**Finding a target mean nearest-neighbour distance among crystals of space group Pm**

The aim was to find, among 14 crystals of space group Pm, one whose mean nearest-neighbour distance is 2.399 Å to within 0.010 Å. I used Stillinger-Weber in LAMMPS and calculated one candidate at a time. The mean atomic mass of each candidate is already known and is listed below.

```
candidate,mean atomic mass (u)
Cd3HgTe3S,119.1
Zn8Cd2TeSeS8,60.5
Zn8Cd2Te3Se4S3,77.1
Cd5Te3SeS,105.6
Cd6Te3Se2S,103.9
Hg4Se3S,133.9
ZnCd2HgTe4,125.1
ZnCd2HgSe4,100.8
Zn3HgTe2Se2,101.2
Cd2Hg2TeSe3,123.8
Zn7HgSe4S4,68.9
Zn2CdHgSe3S,89.1
ZnCd2HgS4,77.4
Zn2Hg2Te3S,118.3
```

For crystals of space group Pm, earlier results indicate that a higher mean atomic mass mostly goes with a larger mean nearest-neighbour distance, and I chose the candidates with this in mind. For the first candidate, Zn3HgTe2Se2, the mean nearest-neighbour distance is 2.536 Å. The result lies above the target, so the next candidate was Zn7HgSe4S4, with a lower mean atomic mass of 68.9 u. Its result is 2.395 Å. So this is the crystal that the search was meant to find, reached after two runs.